Target maximum zone-centre phonon frequency without LO shift in crystals of space group Pm: candidate search

Which of 10 crystals of space group Pm has a maximum zone-centre phonon frequency without LO shift of 958.24 cm⁻¹, within 30.00 cm⁻¹? The maximum zone-centre phonon frequency without LO shift is calculated with PET-MAD-S 1.6 in UPET 0.3.1 for one candidate at a time. Mean nearest-neighbour distance from earlier calculations, by candidate:

| candidate | mean nearest-neighbour distance (Å) |
|---|---|
| Hf2Ti3Mo3N8 | 2.11 |
| Nb3GeSnC3 | 2.15 |
| TaNbAs2O10 | 1.82 |
| MgZn2CdS4 | 2.37 |
| TiNb5W2C4 | 2.15 |
| Al2InSbAs4 | 2.51 |
| Si2GePb3N8 | 1.88 |
| Ta3VSe10 | 2.45 |
| In2AsP | 2.58 |
| MgCd3SeS3 | 2.52 |

Guide for the choice: in earlier results on crystals of space group Pm, those with a larger mean nearest-neighbour distance mostly had a lower maximum zone-centre phonon frequency without LO shift.

The search begins with Nb3GeSnC3, which gives 734.49 cm⁻¹. That is too low. Next comes a crystal with a smaller mean nearest-neighbour distance: TaNbAs2O10, at 1.82 Å. It gives 944.26 cm⁻¹. This crystal matches the target of 958.24 cm⁻¹. The search ends after two runs.